The electronic permittivity of SiO2 (P3_121) should reach 2.8 within 0.1. The share of Si replaced by C is varied to find the point. Method: PBEsol, program: VASP 6.6.1. The available settings are 0, 33.3, 66.7 and 100 %. No others can be run.

The search starts at 0 %, which gives 2.5. Run one was at an extreme setting. The value was below the target. Only one direction is left to search. 66.7 % was tried next. Result: 3.1.

By a straight line through the last two results, the target lies near 33 %. 33.3 % is the closest setting available. It yields 2.8. The value is within the tolerance. The target was 2.8. Runs made: three runs.